Our task is to find the biaxial strain in the (0001) plane at which W4SeS7 (R3m) has a density of 8.47 g/cm³, within 0.01 g/cm³. We shall do this by running GFN1-xTB calculations in tblite. You cannot pick any setting you like, though. A run can be carried out at -1, -0.5, 0, +0.5 and +1 % only.

At +0.5 %, the first run comes out at 8.34 g/cm³. So far the value is too low. Since stretching a crystal usually lowers its density, the next setting to try is 0 %, which gives 8.41 g/cm³.

The last two runs define a straight line, which crosses the target near -0.43 %. The closest setting on offer is -0.5 %. It gives 8.47 g/cm³. This lies within the tolerance, so the search is finished after three runs.